The task is to find which of 10 crystals that contain copper has a longitudinal speed of sound of 3.67 km/s, within 0.10 km/s. The longitudinal speed of sound is calculated for one candidate at a time with SevenNet-l3i5 in SevenNet.

The table below lists the mean nearest-neighbour distance of each candidate, taken from earlier calculations.

<table>
<tr><th>candidate</th><th>mean nearest-neighbour distance (Å)</th></tr>
<tr><td>LaAl2Cu3O6 (C2/m)</td><td>1.92</td></tr>
<tr><td>Cu2HgSiO4 (Pmn2_1)</td><td>1.82</td></tr>
<tr><td>CdCuO2 (R3m)</td><td>2.05</td></tr>
<tr><td>Co3Ni2Cu3 (P2/m)</td><td>2.48</td></tr>
<tr><td>AlCu2B2 (Cmmm)</td><td>2.01</td></tr>
<tr><td>ScGa3Cu4O8 (P-3m1)</td><td>1.90</td></tr>
<tr><td>NiCu4Au3Sn4 (Amm2)</td><td>2.64</td></tr>
<tr><td>Co3Ni3Cu2 (P4mm)</td><td>2.47</td></tr>
<tr><td>ScGaCuO4 (R3m)</td><td>1.99</td></tr>
<tr><td>BaCoCuAs2 (I-4m2)</td><td>2.60</td></tr>
</table>

The selection relies on a trend seen in earlier results for crystals that contain copper: a larger mean nearest-neighbour distance mostly accompanies a lower longitudinal speed of sound.

The search begins with LaAl2Cu3O6, which gives 6.23 km/s.

Since the value exceeds the target, the search moves to a larger mean nearest-neighbour distance and takes NiCu4Au3Sn4 (2.64 Å). Its result is 3.41 km/s.

A linear estimate from the last two results puts the target near a mean nearest-neighbour distance of 2.57 Å. The nearest remaining candidate is BaCoCuAs2 (2.60 Å), which yields 3.52 km/s.

As the result lies below the target, Co3Ni2Cu3 is chosen next for its smaller mean nearest-neighbour distance of 2.48 Å. It yields 5.66 km/s.

The mean nearest-neighbour distance of the wanted crystal is expected to lie between 2.48 Å and 2.60 Å, according to the results to date and the rule that guided the search. No untried candidate falls within these bounds, so the search ends here. The closest value, 3.52 km/s, was obtained for BaCoCuAs2.